For Li2S (antifluorite), we ask which strain along [111] under uniaxial stress gives a mean nearest-neighbour distance of 2.43 Å, with a tolerance of 0.01 Å, and answer it with PBEsol runs in GPAW. Runs can be performed at -3, -2, -1 and 0 %, but not at any intermediate setting.

The first calculation, at 0 %, yields 2.46 Å.

The value we have is too high, and stretching a crystal usually moves its atoms apart. This places the next run at −2 %, which returns 2.43 Å. That result meets the target of 2.43 Å within the tolerance, and we stop after two runs.